We want to find the biaxial strain in the (0001) plane at which LiGaS2 (P-3m1) has a static permittivity of 22.13, give or take 0.30. The runs use PBEsol in VASP 6.6.1. Calculations are possible at -3, -1.5, 0, +1.5 and +3 %, and at no other settings.

The first run, at 0 %, gives 20.84. We are below the target, but one run does not give us a slope. At -3 %, the next run gives 18.71. A linear estimate from the last two runs suggests +1.8 %. The nearest setting on offer is +1.5 %, and it gives 22.17. That is close enough to 22.13, and the search ends after three runs.